MnFe6Co (Pmm2): pressure required for a target volume per atom

The task is to find the pressure that brings the volume per atom of MnFe6Co (Pmm2) to 9.73 Å³, within 0.04 Å³, with CHGNet 0.3.0 calculations in the chgnet package. Calculations are available only at 0, 4, 8, 12 and 16 GPa.

A first calculation at 0 GPa gives 10.43 Å³.

The value so far is too high. Since pressure lowers the volume per atom, the next setting is 4 GPa, which gives 10.10 Å³.

By a linear estimate from the last two runs, the target lies at about 8.5 GPa. The nearest setting, 8 GPa, yields 10.02 Å³.

Continuing in the same direction, the run at 12 GPa gives 9.87 Å³.

A straight line through the last two runs reaches the target at about 15.7 GPa. The nearest available setting, 16 GPa, gives 9.70 Å³.

The search thus ends after five runs, the target of 9.73 Å³ being met within the tolerance.